The question is which of 12 crystals that contain indium has a Debye temperature of 423 K, within 20 K. I calculate the Debye temperature with MACE-MPA-0 in MACE 0.3.16, one candidate at a time. The table below lists the volume per atom of each candidate from earlier calculations.

```
candidate   structure  volume per atom (Å³)
In3Ni2Cu         Cmmm                  18.1
ScIn2Cu3O6       C2/m                  14.0
Al3In2CuO8         Cm                  11.4
InCuAgAu         Pmm2                  17.7
GaIn3SbAs3       Amm2                  29.9
MgZnIn4O8       F-43m                  13.2
ScInN2         P4/mmm                  12.3
In3SbN2         I-4m2                  21.4
GaIn2SbAs2      I-4m2                  29.8
Ga2In5As7         R3m                  28.1
ScAlIn2N4        P2/m                  11.5
Al2Ga3InP6       P3m1                  21.8
```

Earlier results for crystals that contain indium show that those with a larger volume per atom mostly have a lower Debye temperature. This relation guides the choice among the candidates.

The first calculation, for ScIn2Cu3O6, gives a Debye temperature of 344 K. Below the target, so next comes Al3In2CuO8, whose volume per atom is smaller at 11.4 Å³. It gives 501 K. The straight line through the last two results meets the target near a volume per atom of 12.7 Å³, so I ran ScInN2, whose volume per atom of 12.3 Å³ is the closest left. It gives 610 K. Contrary to the rule, ScInN2 ends up further from the target. Volume per atom does not decide everything, and the search goes on. Since the result is above the target, I picked a crystal with a larger volume per atom: MgZnIn4O8, at 13.2 Å³. It gives 425 K. This is the crystal I was looking for, so the search ends here.